# Li3Fe3PdO8 (R-3m): biaxial strain in the (0001) plane required for a given in-plane stress

Calculations with r2SCAN in VASP 6.6.1 are used to find the biaxial strain in the (0001) plane at which the in-plane stress of Li3Fe3PdO8 (R-3m) equals -3.1 GPa to within 0.5 GPa. Calculations are restricted to the settings -1.6, -0.8, +0.8 and +1.6 %.

The first run, at +1.6 %, gives 5.1 GPa. Status: the value is too high. It is known that more stretching needs more tensile stress. Setting -0.8 % lies on the side this indicates, and its result is -2.8 GPa. The search ends here, since the result is close enough to the target. Total: two runs.